## Picking from sheets that contain selenium a crystal with the right band gap

The question was which of 14 sheets that contain selenium has a band gap of 2.074 eV, to within 0.080 eV. I calculated the band gap for one candidate at a time with r2SCAN+D3(BJ) in VASP.

The candidates' mean nearest-neighbour distances, from calculations done earlier, are set out in this table:

```
candidate                          form  mean nearest-neighbour distance (Å)
W2SnSe2S4                      2 layers                               2.4622
ZrSnSe4                        2 layers                               2.6863
WSe2                           2 layers                               2.5314
TiSnTe2Se2                 single layer                               2.6656
Pt2Sn2SeS7                     2 layers                               2.4523
WMoTe2Se2                      3 layers                               2.6135
CuSe                       single layer                               2.4176
Ga2In4TeSe5                single layer                               2.5824
TeSeO6                         2 layers                               1.8333
BiSbTe2Se          parallel, Te over Sb                               3.0098
Al4TeSeS2                  single layer                               2.3725
ZrHf3Se3S5                     2 layers                               2.5692
W2MoSe3S3                  single layer                               2.4419
Ga2TeSe      parallel, Te over a hollow                               2.4963
```

Past results for sheets that contain selenium show the mean nearest-neighbour distance and band gap moving in opposite directions for the most part, with a larger mean nearest-neighbour distance generally meaning a smaller band gap. That shaped the order of the search. The first candidate was Ga2In4TeSe5, with a band gap of 1.522 eV. Being below the target, this pointed towards a smaller mean nearest-neighbour distance, so I took W2MoSe3S3 next, with a mean nearest-neighbour distance of 2.4419 Å, and got 1.753 eV. Going by a straight line through the last two results, the target should lie at a mean nearest-neighbour distance near 2.2467 Å. I chose Al4TeSeS2 (2.3725 Å), the closest of those not yet tried, and got 1.805 eV. With the result too low, I turned to TeSeO6, which has a smaller mean nearest-neighbour distance (1.8333 Å), and obtained 3.009 eV. No luck, I'm sorry to say. The search is done, and whilst the results and the guiding rule suggest a mean nearest-neighbour distance somewhere from 1.8333 Å to 2.3725 Å, there isn't an untried candidate within those bounds. Of everything tested, Al4TeSeS2 came nearest, at 1.805 eV.